Which of 16 crystals of space group I-4m2 has a mean nearest-neighbour distance of 2.584 Å, within 0.030 Å? To find out, I calculated the mean nearest-neighbour distance of the candidates one at a time with PBEsol in VASP 6.6.1.

Below is the mean atomic mass of every candidate, which did not need to be calculated:

\begin{tabular}{lr}
\hline
candidate & mean atomic mass (u) \\
\hline
Zn3Hg2SeS4 & 80.5 \\
La2H2C & 58.4 \\
GeBi2S4 & 88.4 \\
Hg5Se4S & 135.1 \\
Al3SbAs2 & 58.8 \\
Si9C & 26.5 \\
LaNb2AgO7 & 49.5 \\
Mg4SbBr2N & 49.1 \\
GeO2 & 34.9 \\
HfTi2MoN4 & 53.3 \\
Hg5TeSe4 & 144.6 \\
Al3As2N & 40.8 \\
CaLiNiP2 & 33.5 \\
Ga4InSb3As2 & 90.9 \\
Mg4CdSe3S2 & 51.1 \\
Ge3SnPb2 & 125.2 \\
\hline
\end{tabular}

In earlier results for crystals of space group I-4m2, the mean atomic masses and mean nearest-neighbour distances mostly rise together, a higher mean atomic mass going with a larger mean nearest-neighbour distance. I used this when choosing among the candidates.

For Hg5TeSe4, the first candidate, the result was 2.683 Å. To bring the value down, the next crystal needed a lower mean atomic mass. I took Hg5Se4S, with 135.1 u, and the result was 2.630 Å. On a straight line through the two latest results, the target corresponds to a mean atomic mass of about 126.9 u. Among the remaining crystals, Ge3SnPb2 is closest at 125.2 u. It gave 2.697 Å. Against the rule of thumb, Ge3SnPb2 took the value away from the target, which shows that the mean atomic mass is not all that counts. The search continued from there. To bring the value down, the next crystal needed a lower mean atomic mass. I took Ga4InSb3As2, with 90.9 u, and the result was 2.574 Å. This is the crystal sought. The search took four runs in total.